We want a crystal with a minimum direct gap of 3.4 eV, within 0.1 eV, from a list of 11 crystals of space group Cm. Method: LDA, program: CP2K, one candidate per run. All geometries had been relaxed with PBEsol before this step.

Known mean atomic mass values for the candidates:

| candidate | mean atomic mass (u) |
|---|---|
| AlIn2As3 | 80.2 |
| Ge3TeSeS | 76.1 |
| AlIn2N3 | 49.8 |
| Al2GaN3 | 27.6 |
| CdH2O2 | 29.3 |
| LaY3O6 | 50.2 |
| YSc3AlN5 | 32.1 |
| AlIn2P3 | 58.3 |
| GaInN2 | 53.1 |
| Mn2CuAsSe4 | 70.5 |
| Ge3SnTe2Se2 | 93.7 |

The choice is guided by earlier results for crystals of space group Cm, where a higher mean atomic mass mostly came with a smaller minimum direct gap.

1. Starting with Mn2CuAsSe4: 0.3 eV.
2. Below target. Next is Al2GaN3, with a lower mean atomic mass (27.6 u). Result: 3.4 eV.

This is the crystal we were looking for, found after two runs.